Which of 15 crystals that contain gallium has a band gap of 1.13 eV, within 0.06 eV? The band gap is calculated for one candidate at a time with PW91 in FLEUR. Structures had previously been relaxed with PBE. The candidates, with their known mean atomic mass:

```json
[
  {"candidate": "AlGaO3", "structure": "R3c", "mean atomic mass (u)": 29},
  {"candidate": "Ga3Ge", "structure": "Cu3Au type", "mean atomic mass (u)": 70},
  {"candidate": "Ga2MoO6", "structure": "P4_2/mnm", "mean atomic mass (u)": 37},
  {"candidate": "Sc5Ga2N7", "structure": "R-3m", "mean atomic mass (u)": 33},
  {"candidate": "AlGa3Bi2P2", "structure": "Amm2", "mean atomic mass (u)": 90},
  {"candidate": "YGa2N3", "structure": "P-3m1", "mean atomic mass (u)": 45},
  {"candidate": "YScGaInN4", "structure": "Pmm2", "mean atomic mass (u)": 47},
  {"candidate": "GaP", "structure": "zinc blende", "mean atomic mass (u)": 50},
  {"candidate": "GaAgTe2", "structure": "I-42d", "mean atomic mass (u)": 108},
  {"candidate": "GaAuTe2", "structure": "R-3m", "mean atomic mass (u)": 130},
  {"candidate": "Al2GaInP4", "structure": "P-4m2", "mean atomic mass (u)": 45},
  {"candidate": "Ga3InAs4", "structure": "P-43m", "mean atomic mass (u)": 78},
  {"candidate": "Sc2Al2GaN5", "structure": "C2/m", "mean atomic mass (u)": 28},
  {"candidate": "Ga4As3P", "structure": "I-42m", "mean atomic mass (u)": 67},
  {"candidate": "GaInSbAs", "structure": "Pmm2", "mean atomic mass (u)": 95}
]
```

In earlier results for crystals that contain gallium, those with a higher mean atomic mass mostly showed a smaller band gap. Candidates are chosen with this in mind.

Starting with Sc5Ga2N7, the result is 0.64 eV. Since the value is too low, Sc2Al2GaN5 follows, with its lower mean atomic mass of 28 u. The result is 1.08 eV. This crystal is therefore the one sought, and the search ends.